Calculations with GPAW 26.7.0 at the HSE06@PBE level were carried out candidate by candidate to find which of 10 crystals that contain selenium has a band gap of 0.784 eV within 0.040 eV. All calculations were carried out on structures that had been relaxed beforehand using r2SCAN.

The mean atomic mass of each candidate, which was already known, is listed in the following table.

```
candidate	mean atomic mass (u)
GaIn3Tl4Se8 (P-42m)	116.47
Rb5NaSe3 (P-62m)	76.36
HgSe (P3_121)	139.78
Pb2SeS (C2/m)	131.36
WSe3 (P4/ncc)	105.19
Zn3HgSe2S2 (Pmm2)	77.35
Mg6TeSe3S2 (Pm)	47.87
Zn6TeSe3S2 (P2)	68.41
Zr3HfSe8 (P-43m)	90.33
MgZn3Cd4Te5Se3 (Pm)	96.56
```

Earlier results for crystals that contain selenium show that those with a higher mean atomic mass mostly have a smaller band gap. This guides the choice among the candidates.

A first calculation for WSe3 gives 0.937 eV.

The value lies above the target, and the next candidate, GaIn3Tl4Se8, has a higher mean atomic mass of 116.47 u. It yields 1.097 eV.

The result for GaIn3Tl4Se8 runs counter to the rule of thumb and lies further from the target, so the mean atomic mass does not settle the matter by itself. As the result is too high, Pb2SeS was taken next because of its higher mean atomic mass, 131.36 u, and it gives 0.770 eV.

This crystal is therefore the one that was looked for, and the search ends after three runs.